Let's find, for Ge2C (P3m1), the pressure at which the lattice parameter a is 3.233 Å, allowing 0.003 Å either way. The calculations are done with PBEsol in GPAW 26.7.0. The runs available to us cover 0, 2, 4 and 6 GPa, and nothing in between.

Starting with 4 GPa, the result is 3.190 Å. We are too low at this point. The physics helps here: pressure usually shortens the lattice parameters. So we move to 0 GPa, and that gives 3.232 Å. Here the result is inside the tolerance, and the search is done after two runs.